**GeSe (single layer): tuning the electron affinity through the biaxial strain in its plane**

Calculations with PBE in VASP 6.6.1 are used to find a biaxial strain in its plane for GeSe (single layer). At that setting, the electron affinity should equal 3.75 eV within 0.02 eV. Runs are possible at 0, +1.5, +3 and +6 %, and at no other setting.

At 0 %, the starting point, the value is 3.39 eV. The value from the first run is too low. That run used the outermost setting, so nothing lies further in that direction. We therefore turn to +3 %, and obtain 3.61 eV.

Drawing a straight line through the last two points, we expect the target near +4.9 %. The run at +6 %, the nearest setting, gives 3.76 eV. This lies within the tolerance of the target, so the search ends.